### Selecting a crystal by net spin moment per atom among crystals that contain bismuth

Among 8 crystals that contain bismuth, a crystal with a net spin moment per atom of 0.47 μB, within 0.02 μB, is sought. Each net spin moment per atom comes from an AM05 calculation in SIESTA, done one candidate after another.

From earlier calculations, the mean nearest-neighbour distance is known for every candidate:

| candidate | structure | mean nearest-neighbour distance (Å) |
|---|---|---|
| CaCoNiBi2 | I-4m2 | 2.74 |
| Fe2RuBiO6 | R3 | 1.98 |
| FeRuBi2O6 | R3 | 2.08 |
| Sc2RuBiO6 | R3 | 2.06 |
| Al2RuBiO6 | R3 | 1.95 |
| FeRuBi2O6 | C2/m | 2.03 |
| TiAlBi2O6 | Amm2 | 2.01 |
| MnBi | NiAs type | 2.82 |

Guiding the choice here is a trend from earlier results for crystals that contain bismuth, in which a larger mean nearest-neighbour distance mostly comes with a larger net spin moment per atom. First, MnBi is calculated, giving 1.70 μB. Too high. Next comes FeRuBi2O6 (C2/m), whose mean nearest-neighbour distance is smaller at 2.03 Å, and it gives 0.48 μB. This is within the tolerance of the target, so this crystal is the one sought.